At which pressure does the change in volume per atom of Si3Ge (C2/m) come to -1.1 %, within a tolerance of 0.1 %? This is established through calculations with Tersoff using LAMMPS. Only the settings 1, 2, 3 and 4 GPa are accessible to calculation.

An initial calculation at 4 GPa yields -3.9 %. Because the initial run employed an extreme setting and its result fell short of the target, the search can continue in one direction only. The setting 2 GPa is taken next and yields -2.1 %. Drawing a straight line through the two most recent runs gives an estimate of about 0.9 GPa. Of the available settings, 1 GPa lies nearest, and the run there gives -1.1 %. The target is thereby reached within the tolerance, and the search closes after three runs.